Among 9 crystals of space group R3m, we look for one whose volume per atom is 14.905 Å³, to within 0.600 Å³. Each candidate is calculated separately with PBE, using the unnamed plane-wave code.

For every candidate the mean atomic mass is known in advance, as listed below.

```
candidate   mean atomic mass (u)
AlGaSbAs                      73
Si6SnC7                       27
AlBAs2                        47
ZnGeSb2                       95
Sn4Se7S                       88
SnTeS                         93
Cu3AgPt                       99
RuBiO3                        72
Al2Ga3AsN4                    39
```

In earlier results for crystals of space group R3m, crystals whose mean atomic mass is higher mostly have a volume per atom that is larger. This gives us a reasonable order in which to try the candidates. Our starting candidate is Sn4Se7S. Its volume per atom turns out to be 27.707 Å³. This is too high, so we turn to a crystal with a lower mean atomic mass: Al2Ga3AsN4, whose mean atomic mass is 39 u. It gives 13.553 Å³. A linear estimate gives a mean atomic mass of about 44 u. Among the remaining candidates, AlBAs2 comes closest at 47 u. It gives 18.649 Å³. At this point the search has found no crystal that fits. The wanted mean atomic mass should lie between 39 u and 47 u, as the results and the guiding rule indicate, and no candidate left to try lies in that range. Across three runs, the closest value was 13.553 Å³, for Al2Ga3AsN4.